Here it is shown how one of 13 films with (010) faces can be found with a minimum direct gap within 0.10 eV of 2.25 eV. Each calculation is made with HSE06 in the unnamed code and covers a single candidate. From earlier calculations, the mean nearest-neighbour distance is already available for every candidate. These values are shown below.

```
candidate         crystal structure    film  mean nearest-neighbour distance (Å)
Ag2SiSe3(010)                Cmc2_1  10.8 Å                               2.3612
Sr2MgSb2(010)                Cmc2_1   8.8 Å                               3.0108
Ba2SrS3(010)                   Immm   9.3 Å                               3.0747
Sc2TeS2(010)                   Immm  10.1 Å                               2.5684
SrCa4O5(010)                   C2/m   6.8 Å                               2.2404
CdSiN2(010)                  Pna2_1  13.3 Å                               1.8411
SrN6(010)                      Fddd  11.5 Å                               1.3742
SrZnO2(010)                    Pnma   5.0 Å                               1.9977
Mg2CdSeS2(010)               Cmc2_1   7.1 Å                               2.4166
Ga2O3(010)                     Pbcn   7.5 Å                               1.8932
MgSn2Pb2Se5(010)               Imm2  12.0 Å                               2.7462
Li2O(010)                      Pnma   7.7 Å                               1.8647
Ag2GeTeS2(010)                 Imm2   5.9 Å                               2.3557
```

The choice of candidates can be guided by earlier results for films with (010) faces. In those, the minimum direct gap was mostly smaller when the mean nearest-neighbour distance was larger.

To begin with, the minimum direct gap of SrN6(010) is calculated. It is 4.94 eV. This result is too high, so a crystal with a larger mean nearest-neighbour distance is chosen next: Sc2TeS2(010), whose mean nearest-neighbour distance is 2.5684 Å. It gives 2.23 eV. The target, 2.25 eV, is met within the tolerance, so the search ends with this crystal after two runs.